The target is a band gap of 3.68 eV, within 0.10 eV. The candidates are 9 crystals of space group P4_12_12. Each run uses PBEsol in VASP on one candidate.

The following table gives the volume per atom of each candidate. The values come from earlier calculations.

| candidate | volume per atom (Å³) |
|---|---|
| TeO2 | 14.42 |
| TiO2 | 24.20 |
| ZnP2 | 19.34 |
| SnF2 | 17.38 |
| CO2 | 7.57 |
| LiInO2 | 13.47 |
| LiAlO2 | 10.48 |
| LiGaO2 | 11.21 |
| GeF2 | 15.91 |

For crystals of space group P4_12_12, earlier results link volume per atom and band gap. A higher value of one mostly comes with a lower value of the other. The choice of candidates follows this. The first run is for ZnP2. It gives 1.34 eV. This is below the target. The next crystal is LiGaO2, whose volume per atom of 11.21 Å³ is smaller. It gives 3.27 eV. A linear estimate gives about 9.48 Å³ for the volume per atom. Among the remaining crystals, LiAlO2 at 10.48 Å³ is nearest. It gives 4.63 eV. The search ends without a match. The results so far place the wanted volume per atom between 10.48 Å³ and 11.21 Å³. None of the untried candidates has a volume per atom in that range. The closest result is that of LiGaO2, at 3.27 eV. The search used three runs in total.